At which pressure does the net spin moment per atom of YbMnReSb2 (P3m1) reach 0.482 μB, within 0.007 μB? MS2 calculations in VASP answer this. Calculations are limited to the settings 0, 1, 2 and 4 GPa.

The first run, at 0 GPa, gives 0.603 μB. The first run used an end setting of the range and its result was too high, so only settings on one side remain. The next is 2 GPa, which gives 0.487 μB. The result is close enough to 0.482 μB, and the search ends here.